The goal is a volume per atom of 15.8 Å³ for GaBP2 (P3m1), with a tolerance of 0.1 Å³, and the setting we vary is the biaxial strain in the (0001) plane. Each run is a MACE-MPA-0+D3(BJ) calculation in MACE. We can only run the calculation at a fixed set of settings, namely 0, +1, +2 and +3 %.

At 0 %, the first calculation comes out at 15.2 Å³. The value so far is too low. We know that stretching a crystal usually gives it more volume, so the next setting should lie on the side that corrects this. That points to +2 %, which gives 15.6 Å³.

If we draw a straight line through the last two runs, it reaches the target at about +3.0 %. The nearest setting we can use is +3 %, and that gives 15.8 Å³. So the result falls within the tolerance, and the search is finished after three runs.